This search aims to find which of 16 films that contain nickel reaches a surface energy of 0.99 J/m², to within 0.07 J/m². The calculations use PBEsol in VASP, one crystal after another. For every candidate, the mean nearest-neighbour distance is known from previous calculations, as the following table shows.

<table>
<tr><th>candidate</th><th>crystal structure</th><th>film</th><th>mean nearest-neighbour distance (Å)</th></tr>
<tr><td>La2Ni2I(11-20)</td><td>P-6m2</td><td>6.1 Å</td><td>2.750</td></tr>
<tr><td>NiRuSi2(110)</td><td>P4/mmm</td><td>8.2 Å</td><td>2.411</td></tr>
<tr><td>MnCoNiPt(110)</td><td>Pmm2</td><td>4.3 Å</td><td>2.429</td></tr>
<tr><td>MnCoNi2B2(110)</td><td>Fmm2</td><td>7.2 Å</td><td>2.017</td></tr>
<tr><td>CoNi2(0001)</td><td>CdI2 type</td><td>6.0 Å</td><td>2.418</td></tr>
<tr><td>Al6Ni(11-20)</td><td>R-3m</td><td>7.1 Å</td><td>2.595</td></tr>
<tr><td>AlGaNiPd(110)</td><td>P4mm</td><td>8.3 Å</td><td>2.468</td></tr>
<tr><td>Ni3Cu4(100)</td><td>C2/m</td><td>4.1 Å</td><td>2.409</td></tr>
<tr><td>Fe2Ni3(100)</td><td>C2/m</td><td>7.1 Å</td><td>2.395</td></tr>
<tr><td>Ni2P(10-10)</td><td>P-62m</td><td>5.0 Å</td><td>2.214</td></tr>
<tr><td>TiNiGe(010)</td><td>Pnma</td><td>3.7 Å</td><td>2.356</td></tr>
<tr><td>LuYInNi2(010)</td><td>Amm2</td><td>3.8 Å</td><td>2.486</td></tr>
<tr><td>La2Ni3(110)</td><td>Cmce</td><td>4.4 Å</td><td>2.535</td></tr>
<tr><td>Ni3Pd(010)</td><td>P2_1/m</td><td>5.4 Å</td><td>2.419</td></tr>
<tr><td>TaNi3(100)</td><td>Pmmn</td><td>8.4 Å</td><td>2.483</td></tr>
<tr><td>FeNiPt2(110)</td><td>Pmmm</td><td>8.6 Å</td><td>2.582</td></tr>
</table>

For films that contain nickel, previous calculations show that those with a larger mean nearest-neighbour distance usually have a lower surface energy, and the search makes use of this trend. The search starts with Al6Ni(11-20), which gives 1.28 J/m². Since the value is above the target, the search moves to a crystal with a larger mean nearest-neighbour distance, namely La2Ni2I(11-20) (2.750 Å), which gives 1.01 J/m². The result sits close enough to the target to settle the matter, and the search ends with this crystal after two runs.